# Band gap of GeSb2Te2Se2 (single layer) as a function of strain along the line at right angles to a shortest lattice vector under uniaxial stress

The strain along the line at right angles to a shortest lattice vector under uniaxial stress is sought at which the band gap of GeSb2Te2Se2 (single layer) comes to 0.32 eV, to within 0.01 eV. Runs use rVV10 with the unnamed code. The entries for this crystal cover -2, -1, 0, +1 and +2 % and no other settings.

The search begins at 0 % with a result of 0.37 eV.

This is too high, and one run does not show which way to go, so a second run is made at -2 %. It gives 0.39 eV.

Since the last step led away from the target, the search turns to +1 %. The result is 0.32 eV.

This value is close enough to 0.32 eV, so no further runs are needed. Total: three runs.

Below is a list of all runs, in the order in which they were made.

```json
[
  {"strain (%)": 0, "band gap (eV)": 0.37},
  {"strain (%)": -2, "band gap (eV)": 0.39},
  {"strain (%)": 1, "band gap (eV)": 0.32}
]
```